We search 15 crystals that contain tin for one with a minimum direct gap of 0.77 eV, within 0.10 eV, and calculate each candidate in turn with PBE in GPAW.

Earlier calculations give the volume per atom for every candidate, as the following table shows.

| candidate | structure | volume per atom (Å³) |
|---|---|---|
| Mg2Zn3SnSe3S3 | P31m | 24.7 |
| Zr2NiPtSn2 | R3m | 20.6 |
| BaZrSnPbO6 | F-43m | 14.5 |
| SrZrTiSnO6 | F-43m | 13.3 |
| CdSnSe2 | P-4m2 | 34.1 |
| Na2SnI3Br3 | Fmm2 | 46.2 |
| SnSiO4 | F-43m | 22.9 |
| Ge3Sn3N8 | Pm | 14.9 |
| CsSnI2Cl | P4/mmm | 44.9 |
| GeSnTeS | Cm | 27.0 |
| Ca2TiSnO6 | Pmm2 | 13.0 |
| Rb2Sn2I3Cl3 | Pmmm | 42.2 |
| Li3SnC2 | Imm2 | 17.4 |
| TiSnO3 | cubic perovskite | 12.3 |
| SnPSe3 | P2_1/c | 27.2 |

The choice of candidates follows earlier results for crystals that contain tin, in which those with a larger volume per atom mostly show a smaller minimum direct gap.

The first candidate is SnSiO4, and its minimum direct gap comes out as 2.81 eV.

Since the value is too high, we try Na2SnI3Br3, which has a larger volume per atom (46.2 Å³). It gives 0.59 eV.

Fitting a straight line to the last two results gives about 44.3 Å³ for the volume per atom. The closest candidate left is CsSnI2Cl (44.9 Å³), which yields 0.47 eV.

CsSnI2Cl moves the result away from the target, which shows the limits of the volume per atom as a guide. Since the value is too low, we try CdSnSe2, which has a smaller volume per atom (34.1 Å³). It gives 0.75 eV.

This crystal matches the target of 0.77 eV, and the search ends.